At which biaxial strain in the (0001) plane does the elastic constant C12 of SiGe (P-3m1) come to 36.96 GPa, within 1.00 GPa? This is answered with PBEsol in Quantum ESPRESSO. The available runs are limited to 0, +1, +2 and +3 %.

The search starts at +3 %. This gives 29.69 GPa.

The opening run used the extreme setting at one end. Its result was too low. So the search moves inward to +1 %. This gives 43.53 GPa.

A straight line through the last two runs reaches the target at about +1.9 %. The nearest setting available is +2 %. It gives 36.57 GPa.

This meets the target of 36.96 GPa within the tolerance. The search is complete.